Finding the biaxial strain in the (001) plane that gives SnSiO4 (Cmmm) a target maximum zone-centre phonon frequency without LO shift

We look for the biaxial strain in the (001) plane at which SnSiO4 (Cmmm) has a maximum zone-centre phonon frequency without LO shift of 815.61 cm⁻¹, within 2.00 cm⁻¹, using PBEsol calculations in VASP 6.6.1. Calculations are available only at the following settings: -0.5, 0, +0.5 and +1 %.

A first calculation at 0 % yields 826.27 cm⁻¹. The value is above the target, but the direction is not yet known, so we try +0.5 %. This gives 816.14 cm⁻¹. That falls within the tolerance, which ends the search. It took two runs in total.